The search concerns which of 10 films with (110) faces has a work function of 3.3 eV to within 0.1 eV. Candidates are evaluated one by one using PBEsol in VASP 6.6.1. The mean nearest-neighbour distance of each candidate, as known from earlier calculations, is listed in the following table.

| candidate | crystal structure | film | mean nearest-neighbour distance (Å) |
|---|---|---|---|
| Si2Sn(110) | I4/mmm | 7.1 Å | 2.618 |
| CoGe(110) | CsCl type | 12.2 Å | 2.425 |
| LuSe(110) | – | 10 Å, Lu at the surface | 2.736 |
| LaYMg2Ag4(110) | – | 10 Å, Y at the surface | 2.904 |
| MgIn(110) | P4/mmm | 9.1 Å | 3.147 |
| MnAlCdCu(110) | P4mm | 4.0 Å | 2.586 |
| NiAu2(110) | – | 9 Å, Ni at the surface | 2.508 |
| BeNi(110) | CsCl type | 9.1 Å | 2.216 |
| WMoSi4(110) | P4/mmm | 4.5 Å | 2.518 |
| SrB6(110) | Pm-3m | 11.8 Å | 1.873 |

For films with (110) faces, it is known from earlier results that the work function is mostly smaller where the mean nearest-neighbour distance is larger. This relation is applied when candidates are chosen.

For Si2Sn(110), chosen as the starting candidate, the work function is found to be 3.9 eV.

Since this result is too high, a crystal with a larger mean nearest-neighbour distance is selected next: LaYMg2Ag4(110), with 2.904 Å, which gives 3.3 eV.

This result is within the tolerance, so this crystal was identified as the one sought.